### Which of the crystals of space group Imm2 that contain oxygen has the wanted density?

Among 11 crystals of space group Imm2 that contain oxygen, we look for one with a density of 6.021 g/cm³, within 0.100 g/cm³. We calculate candidates one by one with PBE in the unnamed plane-wave code. We already know the mean atomic mass of every candidate, as the table shows.

```
candidate  mean atomic mass (u)
Zn3Cu2O5                  40.32
HfTiNbO6                  46.14
HfNbGeO6                  48.89
Ge2N2O                    37.85
Li4Ag4SO3                 44.94
Zn3Sn2O5                  51.36
AlCoAgO3                  40.30
BaTi2PbO6                 53.63
TiVO4                     27.13
BaRu2PbO6                 64.27
GeSnO4                    42.56
```

Among crystals of space group Imm2 that contain oxygen, a higher mean atomic mass mostly goes with a higher density, according to earlier results. This guides our next pick.

Our first choice, HfTiNbO6, yields 7.418 g/cm³. Since the value lies above the target, we move to a lower mean atomic mass and take Ge2N2O, at 37.85 u. It yields 4.407 g/cm³. Linear estimate: a mean atomic mass of about 42.29 u. Among the remaining crystals, GeSnO4 (42.56 u) comes nearest, and its result is 6.330 g/cm³. A linear estimate from the last two results points to a mean atomic mass of about 41.80 u. We take Zn3Cu2O5, at 40.32 u the closest remaining candidate, and obtain 5.538 g/cm³. The four runs do not produce a match. We expect the wanted crystal to have a mean atomic mass between 40.32 u and 42.56 u, based on the results so far and the guiding rule, yet no untried candidate falls between these values. The closest result remains 6.330 g/cm³, for GeSnO4.